### Selecting a crystal with a prescribed surface energy from films with (11-20) faces

To find a surface energy of 2.1 J/m² within 0.1 J/m² among 11 films with (11-20) faces, the candidates are calculated one by one with PBEsol in Quantum ESPRESSO 7.5.

Earlier calculations give the mean nearest-neighbour distance of each candidate, listed in the following table.

| candidate | crystal structure | film | mean nearest-neighbour distance (Å) |
|---|---|---|---|
| GeSn4Te4Se(11-20) | R3m | 8.7 Å | 2.8540 |
| ScBC(11-20) | P6_3/mmc | 8.7 Å | 1.8909 |
| ScAlN2(11-20) | P3m1 | 6.7 Å | 1.8877 |
| CoNi(11-20) | WC type | 7.4 Å | 2.3710 |
| W2MoN3(11-20) | P-6m2 | 8.5 Å | 2.1035 |
| MoP(11-20) | WC type | 8.0 Å | 2.3972 |
| Sn2SeS(11-20) | R-3m | 4.1 Å | 2.6511 |
| CaIn2P2(11-20) | P6_3/mmc | 6.0 Å | 2.5617 |
| TaCu(11-20) | R-3m | 5.5 Å | 2.5469 |
| WMoN2(11-20) | P-6m2 | 7.1 Å | 2.1019 |
| HgCdTe2(11-20) | P3m1 | 6.9 Å | 2.7700 |

Within films with (11-20) faces, earlier results link a larger mean nearest-neighbour distance to a smaller value of surface energy in most cases. The candidates are chosen accordingly.

The search starts with Sn2SeS(11-20), whose surface energy comes out as 0.2 J/m². This result is too low, so the next candidate has a smaller mean nearest-neighbour distance: WMoN2(11-20), with 2.1019 Å. It gives 2.3 J/m². A straight line through the previous two results reaches the target at a mean nearest-neighbour distance of about 2.1542 Å. Calculating W2MoN3(11-20), the closest remaining candidate at 2.1035 Å, gives 2.1 J/m². W2MoN3(11-20) meets the target with 2.1 J/m², after three runs.